Out of 8 films that contain yttrium, we wanted the one whose ionisation energy is 4.665 eV, give or take 0.100 eV. Each candidate was calculated in turn with LDA, using VASP 6.6.1. For the crystal structures, a relaxation with another method, PBE, was done first. The table below lists the band gap for each candidate, as known from earlier calculations.

```
candidate          crystal structure                    film  band gap (eV)
Y2Si2O7(110)                    C2/m                  16.3 Å            4.1
YTaO4(010)                      P2/c                  16.6 Å            4.0
YSc3In3Bi2N9(010)                  –  7 Å, Bi at the surface            0.6
YScAlInN4(010)                    Cm                   8.8 Å            1.3
KYC4(010)                       C2/m                   3.9 Å            3.0
NaYO2(11-20)                    R-3m                   3.4 Å            2.7
Y4CdAs4S(11-20)                  R3m                   9.0 Å            1.1
Y2ScInN4(100)                  I-4m2                   4.8 Å            1.0
```

Earlier results for films that contain yttrium show that those with a larger band gap mostly have a higher ionisation energy. That gives a sensible way to choose which candidate to try. For the first run I took YSc3In3Bi2N9(010), and the result is 4.042 eV. Too low, so the next choice is a crystal whose band gap is larger. That is YScAlInN4(010), at 1.3 eV, and it comes out at 4.486 eV. The result is below the target. I therefore moved to a crystal with a larger band gap, namely NaYO2(11-20) (2.7 eV), which gives 4.684 eV. This is close enough to the target of 4.665 eV, so the search ends here, after three runs.